### Selecting among films that contain silicon by their work function

This page records a search among 11 films that contain silicon for a work function of 4.49 eV (tolerance 0.05 eV). Each candidate was calculated individually with PBEsol as implemented in GPAW.

Values of the mean nearest-neighbour distance from earlier calculations are available for all candidates and are shown in the table.

```
candidate	crystal structure	film	mean nearest-neighbour distance (Å)
WSiC2(11-20)	P3m1	4.6 Å	1.867
LiZrSiAs(100)	P4/nmm	5.4 Å	2.568
NbWSi4(100)	Cmmm	9.1 Å	2.581
CaSiGe(11-20)	R3m	7.8 Å	2.591
TaSiAs(100)	P4/nmm	5.2 Å	2.578
TiSi2(010)	Fddd	6.1 Å	2.506
HfTiSi2(010)	Pmc2_1	5.1 Å	2.503
NaAlSi(100)	P4/nmm	16.4 Å	2.711
ZrCo2Si2(100)	I4/mmm	9.3 Å	2.335
TaW2Si4Ge2(010)	Cm	6.9 Å	2.562
VCrSi4(0001)	–	8 Å, Cr at the surface	2.423
```

For films that contain silicon, earlier results indicate that the work function is mostly smaller where the mean nearest-neighbour distance is larger. The choice of candidates follows this tendency.

Starting with ZrCo2Si2(100), the result is 4.60 eV.

The value lies above the target. VCrSi4(0001), whose mean nearest-neighbour distance is larger at 2.423 Å, is therefore calculated next and gives 4.52 eV.

The result falls within the tolerance, so this crystal is the one that was looked for, and the search ends after two runs.